Tuning the lattice parameter c of Bi6Te3Se4S2 (P-1) by share of Bi replaced by Sb

Target: a lattice parameter c of 9.86 Å for Bi6Te3Se4S2 (P-1), within 0.01 Å. Calculations with PET-OMat-S+D3(BJ) in UPET search over share of Bi replaced by Sb. Available settings for runs: 0, 33.3, 50 and 83.3 %, and none in between.

The search starts at 33.3 % and gets 9.81 Å. This is below the target. To find the direction, a second run follows at 83.3 %, giving 9.69 Å. A straight line through the last two runs reaches the target at about 12 %. The nearest available setting, 0 %, gives 9.86 Å. That meets the target of 9.86 Å within tolerance. The search stops here, after three runs.